We ask what biaxial strain in the (001) plane brings the density of Ni4Pd3SiGe4 (I4mm) to 8.818 g/cm³, allowing a deviation of 0.020 g/cm³. The answer is sought through calculations with PBEsol in VASP 6.6.1. At our disposal are runs at the settings -1, 0, +1 and +2 % and at no others, and it is within this set that the answer has to be found.

A first calculation at 0 % yields 8.922 g/cm³.
It is known that stretching a crystal usually lowers its density. With the current value too high, this fixes the side on which the search must continue, and the run with +2 % returned 8.719 g/cm³.
On a linear estimate based on the last two runs the target lies at roughly +1.0 %. Of the settings available, +1 % comes closest, and there the result is 8.820 g/cm³.
This lies within the tolerance, and the search ends here.